### A screen of crystals that contain ruthenium for a chosen transverse speed of sound

The aim was to identify which of 11 crystals that contain ruthenium had a transverse speed of sound of 2.5 km/s within 0.1 km/s. Candidates were calculated one after the other with PBEsol in the unnamed plane-wave code.

The mean nearest-neighbour distance of each candidate, known from earlier calculations, is listed below.

<table>
<tr><th>candidate</th><th>structure</th><th>mean nearest-neighbour distance (Å)</th></tr>
<tr><td>V5Ru</td><td>Cmmm</td><td>2.5425</td></tr>
<tr><td>Zr2RuN</td><td>P6_3/mmc</td><td>2.3882</td></tr>
<tr><td>Ta2NbRu3</td><td>P4/mmm</td><td>2.6837</td></tr>
<tr><td>Ru4Si3C</td><td>R3</td><td>2.1914</td></tr>
<tr><td>NiRuSi4</td><td>P4/mmm</td><td>2.3536</td></tr>
<tr><td>Ti2AlRu</td><td>P3m1</td><td>2.6223</td></tr>
<tr><td>TiTaNbRu3</td><td>P4mm</td><td>2.6549</td></tr>
<tr><td>TiRuGe</td><td>P-62m</td><td>2.5162</td></tr>
<tr><td>Ta4Cr3RuN4</td><td>I4mm</td><td>2.0667</td></tr>
<tr><td>TiCuAgRu</td><td>P4mm</td><td>2.5739</td></tr>
<tr><td>V2Ru3Ge2</td><td>R3m</td><td>2.4733</td></tr>
</table>

For crystals that contain ruthenium, earlier results indicated that the transverse speed of sound was mostly lower when the mean nearest-neighbour distance was larger. The choice of candidates followed this trend.

1. For TiRuGe, calculated first, the transverse speed of sound came out as 3.2 km/s.
2. To lower the result, we selected Ta2NbRu3, whose mean nearest-neighbour distance of 2.6837 Å was larger, and obtained 2.5 km/s.

This crystal was accordingly the one sought, and no further candidates were examined after two runs.